Target: a lattice parameter a of 3.4134 Å for KYS2 (R-3m), within 0.0300 Å. The setting varied is share of S replaced by O, and each run is carried out with PBEsol in GPAW. The workflow supports runs at the following settings only: 0, 25, 50, 75 and 100 %.

We start at 75 %, which gives 3.5484 Å.

The value is above the target. With only one point, the direction is not yet known, so the next run is at 50 %, giving 3.7017 Å.

Drawing a straight line through the two most recent points suggests about 97 %. The closest setting that can be used is 100 %, yielding 3.4310 Å.

This meets the target of 3.4134 Å within the tolerance, which concludes the search.